Using VASP 6.6.1 with PBEsol, we determined which pressure brings the mean nearest-neighbour distance of OsO2 (rutile) to 1.941 Å, allowing a deviation of 0.001 Å. Runs are available at 0, 2.5, 5 and 7.5 GPa and at no other settings.

A calculation at 0 GPa gives a value of 1.953 Å. The current value is too high. As pressure usually brings the atoms closer together, the appropriate next setting is 5 GPa, and this yields 1.941 Å. As this falls within the tolerance, the search stops, having taken two runs in total.